This page tracks a search among 9 crystals that contain bismuth. The goal is a formation energy of -2.6130 eV/atom, give or take 0.1000 eV/atom. Candidates are calculated one by one with PBE in VASP. The table below shows the mean nearest-neighbour distance for each candidate. These values come from earlier calculations.

<table>
<tr><th>candidate</th><th>structure</th><th>mean nearest-neighbour distance (Å)</th></tr>
<tr><td>Fe2CuAuBi2</td><td>P-4m2</td><td>2.7212</td></tr>
<tr><td>Mg2Bi</td><td>P6/mmm</td><td>3.1100</td></tr>
<tr><td>LuAl2BiO6</td><td>R32</td><td>1.9878</td></tr>
<tr><td>Y2NbBiO7</td><td>Imma</td><td>2.1235</td></tr>
<tr><td>Li2BiSbO4</td><td>Pmma</td><td>2.1445</td></tr>
<tr><td>Bi3SbO7</td><td>P-1</td><td>2.0942</td></tr>
<tr><td>AlBi3O6</td><td>R3</td><td>2.0752</td></tr>
<tr><td>Ca2Mg4Bi3Sb</td><td>Cm</td><td>2.9939</td></tr>
<tr><td>Na2Bi2SeO3</td><td>Imm2</td><td>2.3824</td></tr>
</table>

The choice is guided by earlier results for crystals that contain bismuth. They show that a larger mean nearest-neighbour distance mostly comes with a higher formation energy.

First up is Ca2Mg4Bi3Sb, with a formation energy of -0.5921 eV/atom. Above target. The next choice is Li2BiSbO4, with a smaller mean nearest-neighbour distance of 2.1445 Å. Its result is -1.4499 eV/atom. This is too high. So we pick a crystal with a smaller mean nearest-neighbour distance: LuAl2BiO6, at 1.9878 Å. It gives -2.6692 eV/atom. This is the crystal the search was after. It took three runs to find it.